# On the biaxial strain in the (001) plane required for a given volume per atom of Pd (fcc)

For Pd (fcc), the biaxial strain in the (001) plane is sought at which the volume per atom equals 14.608 Å³ within a tolerance of 0.008 Å³. The calculations are done with PBEsol in the unnamed code. Calculations can be carried out only at the following settings: 0, +0.75, +1.5 and +2.25 %.

Starting at 0 %, the calculation gives 14.547 Å³. The current value is too low. It is known that stretching a crystal usually gives it more volume, so the search continues with +1.5 %, which yields 14.632 Å³.

Taking the last two runs and assuming a straight line, the target is expected near +1.08 %. The nearest possible setting is +0.75 %, and it gives 14.594 Å³. The search ends without a setting that reaches 14.608 Å³ within the tolerance. Between the neighbouring settings +0.75 % and +1.5 % the target is crossed, but neither result is close enough. Of the two, +0.75 % comes closest with 14.594 Å³. Interpolating linearly gives about +1.03 %.